I now ask what share of Te replaced by S brings the mean nearest-neighbour distance of Zn4Te3Se (P-43m) to 2.47 Å, allowing a tolerance of 0.01 Å. To find out, I carried out a series of Stillinger-Weber calculations in LAMMPS 22 Jul 2025. The available data are limited to the settings 0, 33.3, 66.7 and 100 %.

A first calculation at 100 % yields 2.37 Å. I began at one end of the range of settings, and the result there was too low. All remaining candidates lie on the opposite side, so the second run uses 66.7 %. It gives 2.43 Å.

On a linear estimate from the last two runs, the target lies at about 45 %. The next run was therefore at 33.3 %, which is as close as the settings allow, and it gives 2.47 Å. That is close enough to 2.47 Å, and the search is complete.